Finding the pressure that gives Cl (Cmce) a wanted exciton binding energy

Using G0W0+BSE in VASP 6.6.1, we calculate the exciton binding energy of Cl (Cmce) at several values of the pressure until it reaches 2.584 eV, within 0.090 eV. The geometries were taken from an earlier relaxation with HSE06+D3, a method different from the one used here. Calculations are available only at 0, 1.5, 3 and 6 GPa, so the answer has to be chosen from among these settings.

Starting at 3 GPa, the result is 2.122 eV. That lies below the target. To learn which way to move, we add a run at 6 GPa, which gives 1.670 eV.

Taking the last two runs as points on a straight line puts the target at roughly -0.1 GPa. Running at 0 GPa, as near to that as the settings allow, gives 3.388 eV. The target now lies between the results at 0 GPa and 3 GPa, so the next run is at 1.5 GPa, between the two. It gives 2.538 eV. Since this lies within the tolerance of the target value, we stop here, having made four runs in total.